The question is this. At what biaxial strain in the (010) plane does the minimum direct gap of Ge2TeSe (Cm) reach 1.48 eV, within 0.01 eV? We answer it with PBE0@PBE calculations in GPAW. Structural relaxation was done first, with r2SCAN, not with the method used for the values here. We can only run the calculations at -1, 0, +1 and +2 %.

A first calculation at 0 % gives 1.52 eV.

That is too high. One run cannot show which way to go, so we try a second setting, at +2 %. It gives 1.60 eV.

A linear estimate from the last two points puts the target near -1.0 %. We run at -1 %, the closest setting on offer, and get 1.49 eV.

This is within the tolerance, so the search ends.